Which strain along [1-100] under uniaxial stress yields a density of 4.993 g/cm³ (within 0.008 g/cm³) for Al2Ga3Sb5 (R3m)? We answer with PBEsol calculations in VASP 6.6.1. Runs are possible at -1.5, 0, +1.5 and +3 %, and at no other setting.

A first run at 0 % returns 5.015 g/cm³. We know that stretching a crystal usually lowers its density. With the current value too high, this points to +3 %, which yields 4.938 g/cm³. A linear estimate puts the target at about +0.9 %. The closest available setting is +1.5 %, which yields 4.977 g/cm³. Between the neighbouring settings 0 % and +1.5 % the result passes the target 4.993 g/cm³, but neither run lands within the tolerance. Of the two, +1.5 % gives the closer value, 4.977 g/cm³. Interpolating linearly, we place the target at roughly +0.9 %.